### The band gap of SrZrAl2O6 (R32) as a function of pressure

The aim was to find the pressure at which the band gap of SrZrAl2O6 (R32) came to 5.015 eV, within 0.006 eV. The runs used HSE06 in VASP. Before these calculations, the crystal structures had been relaxed with PBE. Only a fixed set of settings was available for the simulations: 0, 3, 6 and 12 GPa.

The initial run was made at 6 GPa and gave 5.080 eV. The first value was too high. Without knowing which way to move, we ran a second calculation at 3 GPa, which gave 5.049 eV. According to a linear estimate from the last two points, the target lay at about -0.3 GPa. The run at 0 GPa, the nearest setting, gave 5.017 eV. This result fell within the tolerance, so no further runs were needed. In all, the search took three runs.